## Determination of the pressure that yields a target minimum direct gap in ZnF2 (rutile)

The aim is to identify the pressure for which ZnF2 (rutile) exhibits a minimum direct gap of 6.26 eV within 0.01 eV. The calculations employ HSE06@PBE as implemented in GPAW 26.7.0. Prior to these calculations, all structures had been relaxed using PBEsol. In the present work, only the settings 0, 3, 6, 9 and 12 GPa were accessible to calculation.

The search starts at 0 GPa and returns 6.12 eV.

A result that is too low at the outermost setting leaves only one direction open. The subsequent run therefore used 6 GPa, for which the value was 6.18 eV.

A linear estimate from the last two runs gives about 14.0 GPa. The nearest setting that can be used is 12 GPa, yielding 6.26 eV.

This value lies within the tolerance, and the search therefore ends after three runs.